The task is to identify which of 12 crystals of three elements has a maximum zone-centre phonon frequency without LO shift within 20.00 cm⁻¹ of 219.27 cm⁻¹, calculating the maximum zone-centre phonon frequency without LO shift with PBE+D3(BJ) in VASP for one candidate at a time.

The candidates and their mean nearest-neighbour distances, as obtained in earlier calculations, are as follows.

```
candidate  structure  mean nearest-neighbour distance (Å)
GaIn3Se4        P3m1                               2.6161
HgICl          P-4m2                               2.6906
AlGaO3           R3m                               1.8580
MgSn5O6         Pmm2                               2.1494
MgSiN2           R3m                               1.7824
TiMoS4         P-6m2                               2.4082
Mg2IBr3         P3m1                               2.7209
SiPbCl6         P312                               2.3171
InTeCl        P6_3mc                               2.8489
LiBiBr4         C2/m                               2.7801
GaCuI4          C2/m                               2.8041
CdHgBr4         C2/m                               2.8084
```

Among crystals of three elements, a larger mean nearest-neighbour distance has mostly gone with a lower maximum zone-centre phonon frequency without LO shift in earlier results, and the search uses this as a guide.

The first candidate is Mg2IBr3, with a maximum zone-centre phonon frequency without LO shift of 322.49 cm⁻¹. Above target, so the search moves to InTeCl, with a larger mean nearest-neighbour distance (2.8489 Å), and obtains 209.08 cm⁻¹. The search therefore ends: this is the crystal sought.